Using SIESTA 5.4.2 with PBE, we change the biaxial strain in the (0001) plane for ZnAu4 (R-3m) until its volume per atom lies within 0.04 Å³ of 17.93 Å³. No setting other than -2.4, -1.2, 0, +1.2 and +2.4 % can be run.

At 0 %, the first result is 17.63 Å³. The current result is too low. Because stretching a crystal usually gives it more volume, the step goes to +1.2 %. It gives 17.82 Å³.

The linear estimate from the last two runs is about +1.9 %, so the next run is at +2.4 %, the closest available setting: 17.94 Å³. The result is close enough to 17.93 Å³, and the search ends here.